Locating a prescribed mean nearest-neighbour distance within a set of crystals that contain tantalum

Out of 12 crystals that contain tantalum, one is sought whose mean nearest-neighbour distance equals 2.23 Å within 0.03 Å. The mean nearest-neighbour distance is computed candidate by candidate with PET-OMAD-S in UPET. The mean atomic mass is already known for every candidate. The table below lists it.

```
candidate,mean atomic mass (u)
TaNi2 (I4/mmm),99.4
TaTe4 (P4/mcc),138.3
Ta2S5 (Cmmm),74.6
TaAg3 (Cu3Au type),126.1
TaW3 (Fm-3m),183.1
TaWMo (Amm2),153.6
Ta4Si3Ge (Cmmm),110.1
Ta4VWC6 (P3m1),85.9
ZrTaCN (P3m1),74.5
TiTaSi (P3m1),85.6
TaAgO3 (cubic perovskite),67.4
TiTaV2Ge2 (P4mm),79.3
```

In crystals that contain tantalum, the mean nearest-neighbour distance has mostly increased with the mean atomic mass in earlier results. The search relies on this tendency when choosing candidates.

For the first candidate, TaAgO3, the mean nearest-neighbour distance is 2.14 Å. Too low a value calls for a higher mean atomic mass. The candidate TiTaV2Ge2, with 79.3 u, is calculated next and gives 2.56 Å. A linear estimate from the last two results places the target near a mean atomic mass of 70.0 u. The closest remaining candidate is ZrTaCN, at 74.5 u. Its result is 2.22 Å. This crystal is therefore the one sought, and the search ends.